# Finding a crystal of chosen bulk modulus among crystals of space group Fd-3m

This brief searches 13 crystals of space group Fd-3m for a bulk modulus of 111.66 GPa within 7.00 GPa. Candidates are calculated one by one with PET-OMat-S in UPET. Earlier calculations give the following volume per atom for each candidate.

```
candidate  volume per atom (Å³)
Mn2Re2O7                 12.096
Ge3N4                    10.238
NbCrN2                    9.875
Mn3S4                    18.624
La2V2O7                  12.943
RbAlO2                   16.689
FeRu                     12.906
CsAlO2                   17.268
KAlO2                    16.410
GaH3                     12.704
RbRu2O6                  14.565
KBO2                     10.408
KTlO2                    28.879
```

Earlier results suggest that, within crystals of space group Fd-3m, the bulk modulus is mostly lower where the volume per atom is larger. This informs the next choice.

Starting with FeRu, the calculated bulk modulus is 140.51 GPa. Above target. Next is KAlO2, whose volume per atom is larger, at 16.410 Å³. It returns 92.07 GPa. The straight line through the two latest results meets the target at a volume per atom near 14.993 Å³. The next candidate, RbRu2O6 (14.565 Å³), returns 115.65 GPa. The search ends with RbRu2O6: 115.65 GPa, within tolerance, after three runs.